Biaxial strain in the (010) plane as a control on the mean nearest-neighbour distance of CsCu2I3 (Cmcm)

We want the mean nearest-neighbour distance of CsCu2I3 (Cmcm) at 2.838 Å, within 0.001 Å. Calculations with r2SCAN in VASP tell us which biaxial strain in the (010) plane achieves this. We restrict the search to 0, +0.75, +1.5 and +2.25 %, since these are the only settings at which a run is possible.

We start with +0.75 % and obtain 2.831 Å.

The value so far is too low. Since stretching a crystal usually moves its atoms apart, we move to +1.5 %, which gives 2.837 Å. This is within the tolerance, so the search stops here.